Here the biaxial strain in the (110) plane is varied until the volume per atom of Ca2AuAs (Heusler) lies within 0.090 Å³ of 22.455 Å³. Every run uses PBEsol and the program GPAW 26.7.0. The settings at which a run can be made are -3, -1.5, 0, +1.5 and +3 %, and none besides.

The first run, at 0 %, gives 22.917 Å³. It is known that stretching a crystal usually gives it more volume. With the present result too high, that points us towards −1.5 %, and the calculation there gives 22.468 Å³. The value is now close enough to 22.455 Å³, and no further runs are needed.